Which strain along [001] under uniaxial stress gives GaP (zinc blende) the wanted mean nearest-neighbour distance

We searched for the strain along [001] under uniaxial stress that gave GaP (zinc blende) a mean nearest-neighbour distance of 2.3558 Å, within 0.0005 Å. The calculations used r2SCAN in the unnamed plane-wave code. Runs were possible only at -1.6, -0.8, 0, +0.8 and +1.6 %.

First we tried 0 %. That gave 2.3605 Å. The current value was too high. The next step followed from the fact that stretching a crystal usually moves its atoms apart. We chose -0.8 %. It gave 2.3580 Å. A linear estimate put the target at about -1.50 %. The next run used -1.6 %, the nearest setting. Result: 2.3558 Å. The result was close enough to the target of 2.3558 Å. The search ended after three runs.